Among 14 crystals of four elements, one with a mean nearest-neighbour distance of 2.778 Å (tolerance 0.050 Å) is sought. Candidates are calculated one after the other with LDA in CP2K. To guide the choice, the table below gives the known mean atomic mass of every candidate.

```
candidate,structure,mean atomic mass (u)
TiAl2PbO6,I-42m,41
CdSnSbI,Pmmn,120
ScAlB2N4,P3m1,19
Sn2Pb3Te3Se2,Imm2,140
YBiSe2S,R3m,98
Y2VPO8,I-4m2,32
Ge4Te2SeS,C2/m,82
Ga8Te3Se3S2,P3m1,78
Zn3Al2Si3N8,Pm,28
AlIn2SbAs2,I-4m2,88
Ga2In4As3P3,Cm,76
Sb2P2Te3Se3,Pm,93
YSc2In2N5,Imm2,48
AlTlSeS,R3m,86
```

In earlier results for crystals of four elements, crystals with a higher mean atomic mass were mostly found to have a larger mean nearest-neighbour distance. This is taken into account when selecting the next candidate.

For Ga2In4As3P3, the first crystal calculated, the result is 2.438 Å. The result lies below the target. We therefore move to a higher mean atomic mass and calculate YBiSe2S (98 u), which yields 2.753 Å. It matches the target of 2.778 Å within the tolerance, and the search stops after two runs.